# Finding the biaxial strain in the (001) plane at which Li2S (antifluorite) reaches a target density

We sought the biaxial strain in the (001) plane at which the density of Li2S (antifluorite) reaches 1.595 g/cm³, within 0.005 g/cm³, using WC calculations in SIESTA 5.4.2. Within this study, runs can be made at -2, -1, 0, +1 and +2 % and at no other setting.

A first calculation at -1 % results in 1.658 g/cm³.

At this stage the result was too high. It is known that stretching a crystal usually lowers its density, so +1 % was chosen next, giving 1.605 g/cm³.

Because the previous step did not go far enough, the next run was at +2 %. It gives 1.580 g/cm³.

No setting reached the target of 1.595 g/cm³. The neighbouring settings +1 % and +2 % bracket it, but neither result lies within the tolerance. The closest is +1 %, with 1.605 g/cm³, and linear interpolation between the two results places the target at about +1.4 %.